## Tuning the change in volume per atom of K4Cd2CS2 (P4/mmm) by pressure

At which pressure does the change in volume per atom of K4Cd2CS2 (P4/mmm) reach −2.7 %, within 0.3 %? We answer this with revPBE calculations in the unnamed code. The choice of settings is limited to 0.5, 1, 1.5 and 2 GPa.

The search begins at 2 GPa, with a result of −9.6 %.

The first result, taken at an end of the range, was too low. This leaves only one direction open. Running with 1 GPa gives −5.4 %.

A straight line through the last two runs reaches the target at about 0.36 GPa. The nearest available setting is 0.5 GPa, which gives −2.9 %.

The deviation from the target of −2.7 % is within the tolerance, so no further runs are needed.

For reference, the runs described so far appear below in the order they were made.

```
pressure (GPa)	change in volume (%)
2	-9.6
1	-5.4
0.5	-2.9
```